Finding the biaxial strain in the (100) plane at which Mg2CdO3 (C2/m) reaches a target minimum direct gap

To find the biaxial strain in the (100) plane that brings the minimum direct gap of Mg2CdO3 (C2/m) to 2.259 eV (tolerance 0.005 eV), we ran a series of PBEsol calculations in Quantum ESPRESSO. Only the settings -1.5, -0.75, 0, +0.75 and +1.5 % are accessible in the present set of runs.

Starting from +1.5 %, we obtain 2.245 eV. +0.75 % was tried next, because the first run, made at the end of the range of settings, gave a value that was too low and left candidates on one side only. It gave 2.270 eV. Between the adjacent settings +0.75 % and +1.5 % the result passes through the target of 2.259 eV, yet neither falls within the tolerance. +0.75 % gives the nearest value, 2.270 eV. Interpolating linearly, the target would be met at about +1.08 %.